Which of these 12 crystals of four elements has a band gap of 6.27 eV, within 0.20 eV? The band gap is calculated with r2SCAN in GPAW, one candidate at a time. The structures used here come from an earlier relaxation with PBE. Below is the mean atomic mass of each candidate, known beforehand.

```
candidate          mean atomic mass (u)
LuGa2InO6 (Cm)                       53
CuRh2P2I2 (F-43m)                    84
GaAuGeSe4 (I-4)                      94
CaLiInF6 (P-31c)                     31
ScCu2IN2 (I-4m2)                     54
LaAgTeO (P3m1)                       98
Y2ScAsN4 (Pmm2)                      44
GaIn4As2P3 (Cm)                      77
Y2GaInO6 (P-6m2)                     46
SrTi2PbO6 (I4mm)                     49
BaSrZr2O6 (Amm2)                     50
AlGa3Sb2As2 (Cm)                     79
```

Earlier results for crystals of four elements show that those with a higher mean atomic mass mostly have a smaller band gap, which helps guide the choice.

A first calculation for SrTi2PbO6 yields a band gap of 2.38 eV.

Since the result is below the target, a crystal with a lower mean atomic mass comes next. CaLiInF6, at 31 u, gives 6.30 eV.

This is the crystal that was being looked for, so the search ends here.